The task is to determine the share of S replaced by O that brings the density of KYS2 (R-3m) to 3.303 g/cm³, allowing a deviation of 0.040 g/cm³. Each run is a PBEsol calculation in VASP 6.6.1. Consider only 0, 25, 50, 75 and 100 %, since runs at any other setting are not possible here.

Start with 0 %. The result is 3.183 g/cm³.
At the outermost setting the value is too low. The remaining candidates all lie on one side, and the next is 25 %. This run gives 3.279 g/cm³.
This meets the target of 3.303 g/cm³ within the tolerance. The search ends after two runs.